## Finding the biaxial strain in the (100) plane that gives TaVO5 (P2_1/m) the wanted minimum direct gap

The question is at which biaxial strain in the (100) plane the minimum direct gap of TaVO5 (P2_1/m) reaches 1.859 eV, within 0.020 eV. I answer it with PBE calculations in GPAW 26.7.0. Only the following settings can be run: -2, -1, 0, +1 and +2 %.

Starting point: 0 %, with a result of 1.731 eV.
That is too low, and one run does not tell me which direction to go, so I tried +1 % next. It gives 1.611 eV.
A linear estimate from the last two points puts the target near -1.1 %. I ran the closest setting, -1 %, and got 1.850 eV.
This value is acceptable, and I stopped the search.